For AgAu3O2 (R-3m), the in-plane stress depends on the biaxial strain in the (0001) plane. Using PBEsol in the unnamed code, we search for the biaxial strain in the (0001) plane that gives 0.42 GPa, within 0.10 GPa. Consider only -1.5, -0.75, +0.75 and +1.5 %, since runs at any other setting are not possible here.

Start with −1.5 %. The result is −1.14 GPa.

With the value too low, the next setting is chosen on the side indicated by the fact that more stretching needs more tensile stress. This is +0.75 %, and the result is 0.42 GPa. The value is accepted. In total, two runs were made.